**Selecting crystals of space group P-4m2 by maximum zone-centre phonon frequency without LO shift**

The maximum zone-centre phonon frequency without LO shift of 8 crystals of space group P-4m2 is calculated one by one with WC in GPAW until one comes to 208.78 cm⁻¹ within 6.00 cm⁻¹.

Known values of mean atomic mass for all candidates:

```
candidate  mean atomic mass (u)
InAgSe2                    95.2
GaAlSb2                    85.1
InCuSe2                    84.1
Al2SbAs                    62.7
GaBP2                      35.6
LiInSe2                    69.9
Cd2TeSe                   107.8
KInSe2                     78.0
```

Within crystals of space group P-4m2, earlier data link a higher mean atomic mass with a lower maximum zone-centre phonon frequency without LO shift in most cases. This guides the choice, and the rule is not applied beyond crystals of space group P-4m2. LiInSe2 comes first and gives 355.74 cm⁻¹. Too high: the search moves to a higher mean atomic mass, choosing GaAlSb2 (85.1 u). The result is 324.44 cm⁻¹. This is too high, so a crystal with a higher mean atomic mass is next: InAgSe2, with 95.2 u. It gives 205.41 cm⁻¹. This crystal is the one sought, and the search ends after three runs.